The goal is a cohesive energy of 6.33 eV/atom, within 0.10 eV/atom, among 8 crystals that contain selenium. Each candidate is calculated in turn, using LDA in the unnamed plane-wave code.

For guidance, the known mean atomic mass of every candidate is listed here.

| candidate | mean atomic mass (u) |
|---|---|
| WSeS (P-3m1) | 98 |
| TaSe2 (P-3m1) | 113 |
| SeS (Fm-3m) | 56 |
| CdSe (Fm-3m) | 96 |
| WSe2 (P-6m2) | 114 |
| MoSeS (P-3m1) | 69 |
| TiSeS (P3m1) | 53 |
| ZnSe (F-43m) | 72 |

Among crystals that contain selenium, a higher mean atomic mass has mostly gone with a higher cohesive energy in earlier results, and the search uses this as a guide. We start with TiSeS, which gives 5.90 eV/atom. Too low. Moving to a higher mean atomic mass, we try MoSeS (69 u) and get 6.02 eV/atom. A straight line through the last two results puts the target at a mean atomic mass of about 110 u. Of the candidates left, TaSe2 comes nearest with 113 u, and it gives 6.37 eV/atom. That matches the target of 6.33 eV/atom, and the search among crystals stops here.